Solution: picking one of the crystals of four elements with a set density

Question: which of the 10 crystals of four elements reaches a density of 6.1 g/cm³, within 0.2 g/cm³? It is answered by calculating one candidate at a time with PBE+D3(BJ) in VASP.

Already available for every candidate is its mean atomic mass:

| candidate | structure | mean atomic mass (u) |
|---|---|---|
| Nb3WTe4S4 | R3m | 91.8 |
| InSbTeSe2 | Cm | 104.4 |
| TaFeP2Cl2 | P-6m2 | 61.6 |
| GaH4NF4 | I4/mcm | 16.4 |
| TaWMo2S8 | Pmm2 | 67.8 |
| Ge2TeSeS2 | P3m1 | 69.3 |
| CaMgPCl | R3m | 32.7 |
| ZrGePb2O6 | I4mm | 67.4 |
| NbWMo2Te8 | Pm | 124.1 |
| WMoI2N2 | P-6m2 | 93.6 |

Guide for the choice: in earlier results for crystals of four elements, the density is mostly higher where the mean atomic mass is higher.

Starting with NbWMo2Te8, the result is 8.4 g/cm³. Since the value is too high, the search moves to a lower mean atomic mass. The choice is WMoI2N2 (93.6 u), which gives 9.8 g/cm³. With WMoI2N2, the result moved away from the target, which the rule of thumb did not predict. Mean atomic mass is not everything, and the search continues. Since the value is too high, the search moves to a lower mean atomic mass. The choice is CaMgPCl (32.7 u), which gives 2.4 g/cm³. From the last two results, a linear estimate points to a mean atomic mass of about 63.1 u. Of the remaining crystals, TaFeP2Cl2, at 61.6 u, is nearest. It gives 6.2 g/cm³. Here the crystal meets the target of 6.1 g/cm³, and no further candidates need checking.